The aim is to find, among 8 crystals of two elements, a crystal whose density of states near the Fermi level is 1.214 states/eV per atom to within 0.030 states/eV per atom. Candidates are calculated one after another using PBEsol+U in VASP 6.6.1. Prior to these calculations, all structures were relaxed using PBEsol.

The table below gives the known mean atomic mass for every candidate.

```json
[
  {"candidate": "VO2", "structure": "rutile", "mean atomic mass (u)": 28},
  {"candidate": "WO2", "structure": "P4_2/mnm", "mean atomic mass (u)": 72},
  {"candidate": "FeF2", "structure": "rutile", "mean atomic mass (u)": 31},
  {"candidate": "CrO2", "structure": "P4_2/mnm", "mean atomic mass (u)": 28},
  {"candidate": "ErNb", "structure": "WC type", "mean atomic mass (u)": 130},
  {"candidate": "ErTa", "structure": "WC type", "mean atomic mass (u)": 174},
  {"candidate": "CuF2", "structure": "rutile", "mean atomic mass (u)": 34},
  {"candidate": "Gd2C", "structure": "R-3m", "mean atomic mass (u)": 109}
]
```

Among crystals of two elements, a higher mean atomic mass has in earlier results mostly gone together with a higher density of states near the Fermi level. The search makes use of this tendency.

The first result, for FeF2, is 0.454 states/eV per atom. Being too low, the last result points to a higher mean atomic mass. ErNb, with 130 u, is calculated next and gives 1.196 states/eV per atom. Since the value is sufficiently close to the target of 1.214 states/eV per atom, this is the crystal that was being looked for. The search required two runs.